The goal here is to find, among 9 sheets that contain sulfur, one with an effective hole mass of 5.4 mₑ, within 0.1 mₑ. Candidates were calculated one after another with LDA in VASP. The crystal structures were relaxed beforehand with PBE+D3(BJ), a different method from the one used for the values here.

Earlier calculations give the following values of band gap for the candidates.

| candidate | form | band gap (eV) |
|---|---|---|
| GaS | 3 layers | 1.742 |
| GaInSeS | 3 layers | 0.794 |
| HfPtSe3S | 2 layers | 0.426 |
| W3Se2S4 | 2 layers | 1.186 |
| Zr2PtSnS8 | 2 layers | 1.021 |
| W2SeS3 | 3 layers | 0.905 |
| As4Se3S3 | single layer | 0.793 |
| ZrSnSe3S | 2 layers | 0.520 |
| WMoSe3S | single layer | 1.530 |

For sheets that contain sulfur, previous calculations suggest a simple rule: where the band gap is larger, the effective hole mass is mostly larger. The next candidate is picked accordingly.

1. A first calculation for ZrSnSe3S yields an effective hole mass of 0.3 mₑ.
2. The result lies below the target. We therefore moved to a larger band gap and tried GaS (1.742 eV), which gives 5.4 mₑ.

The search is finished: this is the crystal that was sought, found after two runs.